### Dependence of the transverse strain of Bi4As2Se3 (P-3m1) on strain along [1-100] under uniaxial stress

At which strain along [1-100] under uniaxial stress does Bi4As2Se3 (P-3m1) attain a transverse strain of -0.224 %, within 0.050 %? The question was addressed by a series of rev-vdW-DF2 calculations in VASP. The runs are restricted to the settings -1.5, -0.75, +0.75 and +1.5 %.

The first run, at +1.5 %, gave -0.467 %. Because a crystal that is stretched in one direction usually shrinks across it, a result that is too low indicates on which side the next setting lies. -0.75 % was therefore run, giving 0.239 %. A linear estimate from the last two results places the target near +0.73 %. The closest available setting is +0.75 %, which gave -0.237 %. This lies within the tolerance, and the search was completed.